Which of the crystals of two elements has the minimum direct gap we need

My goal was to find, among 11 crystals of two elements, one whose minimum direct gap comes to 3.252 eV within 0.300 eV. I ran HSE06 calculations in the unnamed code for one candidate at a time. All structures had been relaxed with PBEsol first, and I used them as they were. Here are the candidates with their mean atomic mass, which I had beforehand:

```
candidate	structure	mean atomic mass (u)
CoF2	rutile	32.3
NiF2	rutile	32.2
Sn3N4	P31c	58.9
InAs	wurtzite	94.9
CO2	P2_1/c	14.7
Si7Ge	Pmm2	33.7
TiO2	P4_2/mnm	26.6
ZrSe2	P4_2/nmc	83.1
Si11Ge	P3m1	31.8
SiO2	P6_522	20.0
Si3N4	P31c	20.0
```

I chose with one rule in mind: for crystals of two elements, earlier results show the mean atomic mass and the minimum direct gap mostly move in opposite directions, so a higher mean atomic mass points to a smaller minimum direct gap.

I began with SiO2 and found a minimum direct gap of 7.504 eV.

Too high. Next I took Sn3N4, whose mean atomic mass is higher (58.9 u), and got 1.563 eV.

Too low. Next I took Si7Ge, whose mean atomic mass is lower (33.7 u), and got 1.235 eV.

This didn't follow the rule: Si7Ge took me further from the target. Evidently mean atomic mass doesn't decide everything, so I continued. As the last result was too low, the search moved to a lower mean atomic mass and took Si11Ge (31.8 u), giving 2.077 eV.

That was too low. I tried TiO2 next, with a mean atomic mass of 26.6 u, which is lower, and found 3.402 eV.

So this one fits, and I did not need to look further.